## Search over the biaxial strain in the (0001) plane for a specified volume per atom in In2CuGeO6 (P-6m2)

For In2CuGeO6 (P-6m2), we look for the biaxial strain in the (0001) plane giving a volume per atom of 11.715 Å³, accepting results within 0.020 Å³. The calculations use r2SCAN in VASP. Calculations can be carried out only at -2.4, -1.2, 0, +1.2 and +2.4 %, so any answer is restricted to these settings.

At -2.4 %, the initial run yields 11.486 Å³. At this point the result is too low. It is known that stretching a crystal usually gives it more volume, so the search moves to 0 %, obtaining 11.719 Å³. As this falls within the tolerance, the search is complete after two runs. An interpolation between the runs puts the exact target of 11.715 Å³ at roughly -0.04 %.